This page follows a search among 10 crystals of space group Pmmm for a Debye temperature of 520 K, within 10 K. Each candidate gets its own PET-MAD-S 1.6 calculation in UPET 0.3.1. Earlier calculations give the volume per atom for every candidate, as the following table shows.

| candidate | volume per atom (Å³) |
|---|---|
| VPdPt | 14.2 |
| AlCuAgPt | 14.4 |
| CsSnI2Br | 43.8 |
| Ta3AgPtW3 | 16.6 |
| Ru3WO8 | 10.7 |
| ZrNb3C4 | 11.7 |
| HfTa3C4 | 11.4 |
| AgPtW3Mo3 | 15.6 |
| TaNbSiGe | 16.4 |
| Zr3GeO8 | 12.0 |

The choice of candidates follows earlier results for crystals of space group Pmmm, in which those with a larger volume per atom mostly show a lower Debye temperature.

Our first calculation, for HfTa3C4, yields 471 K. We need a higher result, so we take Ru3WO8, with a smaller volume per atom of 10.7 Å³. The calculation gives 522 K. So this crystal is the one we look for, found after two runs.